This section searches 14 crystals that contain sulfur for a maximum zone-centre phonon frequency without LO shift of 242.7 cm⁻¹, with a tolerance of 20.0 cm⁻¹. The calculations use PET-OMat-S+D3(BJ) in UPET and proceed candidate by candidate. Earlier calculations give the volume per atom of every candidate. These values are collected in the following table.

```json
[
  {"candidate": "Zn2HgSe2S", "structure": "Imm2", "volume per atom (Å³)": 23.6},
  {"candidate": "CdS", "structure": "zinc blende", "volume per atom (Å³)": 25.2},
  {"candidate": "Mg3Zn3Te5S", "structure": "P3m1", "volume per atom (Å³)": 28.7},
  {"candidate": "TiSn2S6", "structure": "C2/m", "volume per atom (Å³)": 21.3},
  {"candidate": "Ga4TeSeS2", "structure": "P3m1", "volume per atom (Å³)": 24.1},
  {"candidate": "ScInB2S6", "structure": "R-3", "volume per atom (Å³)": 19.0},
  {"candidate": "Mo3TeSeS4", "structure": "Cm", "volume per atom (Å³)": 19.0},
  {"candidate": "GaInS2", "structure": "P3m1", "volume per atom (Å³)": 23.7},
  {"candidate": "ScHS2", "structure": "Cmc2_1", "volume per atom (Å³)": 19.0},
  {"candidate": "Ga4TeSe2S", "structure": "P2/m", "volume per atom (Å³)": 25.2},
  {"candidate": "La2Se2S", "structure": "P-6m2", "volume per atom (Å³)": 33.9},
  {"candidate": "Zn4Te2SeS", "structure": "Pm", "volume per atom (Å³)": 24.6},
  {"candidate": "ScAgTeS", "structure": "I2_12_12_1", "volume per atom (Å³)": 27.6},
  {"candidate": "Bi2TeS2", "structure": "R-3m", "volume per atom (Å³)": 28.0}
]
```

Among crystals that contain sulfur, a larger volume per atom has in earlier results mostly gone together with a lower maximum zone-centre phonon frequency without LO shift. The search draws on this tendency.

A first calculation for GaInS2 gives a maximum zone-centre phonon frequency without LO shift of 329.5 cm⁻¹.

The value lies above the target. A larger volume per atom is called for, and Ga4TeSeS2, at 24.1 Å³, gives 322.3 cm⁻¹.

The result exceeds the target. We therefore turn to Zn4Te2SeS, whose volume per atom of 24.6 Å³ is larger. Its value is 292.6 cm⁻¹.

The next candidate, CdS, has a larger volume per atom of 25.2 Å³, since the last result was too high. It gives 232.3 cm⁻¹.

This value is close enough to the target of 242.7 cm⁻¹. The search among the crystals ends here.